## Setting the density of Nb2O5 (Pmm2) by means of biaxial strain in the (010) plane

The task is to find the biaxial strain in the (010) plane at which the density of Nb2O5 (Pmm2) reaches 4.89 g/cm³, within 0.01 g/cm³. Calculations with SevenNet-0 in SevenNet answer this. Calculations are available only at -1, -0.5, 0, +0.5 and +1 %.

At −0.5 %, the first run gives 4.86 g/cm³.

A result that is too low calls for a change of setting. The change is chosen because stretching a crystal usually lowers its density. −1 % is taken next. It yields 4.89 g/cm³. This is within the tolerance. The search ends here.